Which of 10 lithium vacancies has a defect formation energy of 3.91 eV, within 0.10 eV? We calculate the defect formation energy for one candidate at a time, with MACE-MPA-0 in MACE 0.3.16. For each candidate, the outward shift of the neighbours from earlier calculations is listed below.

```
candidate  crystal structure                                                      defect  mean outward shift of neighbours (Å)
LiYZrHf                 P3m1                                Li vacancy, cell of 35 atoms                                −0.007
SrLi4               P6_3/mmc                Li vacancy (next to 12 Li), cell of 29 atoms                                −0.082
LiMgN                   Pnma                                Li vacancy, cell of 23 atoms                                −0.092
LiAlO2              P4_12_12                                Li vacancy, cell of 31 atoms                                 0.133
Li4SiO4                  P-1                  Li vacancy (site 1 of 4), cell of 53 atoms                                 0.198
Li3Sb                  Fm-3m                 Li vacancy (next to 8 Li), cell of 63 atoms                                −0.162
Li6SbAs                 R-3m  Li vacancy (next to 1 As, 4 Li and 3 Sb), cell of 31 atoms                                −0.322
LiInO                 P4/mmm                                Li vacancy, cell of 23 atoms                                 0.173
LiGa4Ru               P4/mmm                                Li vacancy, cell of 23 atoms                                −0.058
NaLiAg2O2               C2/c                                Li vacancy, cell of 23 atoms                                 0.314
```

Earlier results for lithium vacancies show that those with a larger outward shift of the neighbours mostly have a higher defect formation energy. This guides the choice. The first candidate is the Li vacancy in Li6SbAs, with a defect formation energy of 0.62 eV. This is too low, so next is a crystal with a larger outward shift of the neighbours: the Li vacancy in LiAlO2, with 0.133 Å. It gives 3.92 eV. This crystal fits the target within tolerance, so the search stops here.